## Longitudinal speed of sound across a set of crystals of the CsCl type

Using MACE-MPA-0 in MACE, the longitudinal speed of sound of 11 crystals of the CsCl type is calculated one candidate at a time until one lies within 0.100 km/s of 6.538 km/s. For each candidate, the volume per atom from earlier calculations is given in the table.

| candidate | volume per atom (Å³) |
|---|---|
| InNi | 15.6 |
| AlFe | 11.7 |
| MgAg | 18.5 |
| HfMn | 16.0 |
| BeCo | 8.7 |
| AlNi | 12.0 |
| AlRh | 13.5 |
| ScAg | 20.4 |
| YAg | 24.4 |
| AlIr | 13.6 |
| CoGe | 11.9 |

For crystals of the CsCl type, earlier results indicate that the longitudinal speed of sound is mostly lower where the volume per atom is larger. The choice of candidates follows this.

The search begins with MgAg. Its longitudinal speed of sound is 3.871 km/s. The result falls short of the target. The next candidate therefore has a smaller volume per atom: BeCo (8.7 Å³), which gives 6.838 km/s. Being above the target, this calls for a larger volume per atom. AlFe, at 11.7 Å³, gives 6.646 km/s. A straight line through the last two results puts the target at a volume per atom of about 13.4 Å³. Of the remaining candidates, AlRh comes nearest (13.5 Å³) and gives 6.548 km/s. With a result inside the tolerance, this is the crystal sought, found after four runs.